We seek the pressure at which Lu (hcp) attains a density of 10.986 g/cm³, within 0.070 g/cm³, using PBEsol calculations in the unnamed plane-wave code. Calculations are, however, available only at 0, 2, 4 and 8 GPa, so the answer must be drawn from these settings alone.

At 8 GPa, the calculation yields 12.017 g/cm³. Because pressure raises the density, a value that is too high indicates which side of the range to explore. The next run, at 4 GPa, yields 11.331 g/cm³. A linear estimate from the last two points places the target near 2.0 GPa, so the next run is at 2 GPa, the closest setting available. It gives 10.959 g/cm³. This agrees with the target of 10.986 g/cm³ to within the tolerance, and the search ends after three runs.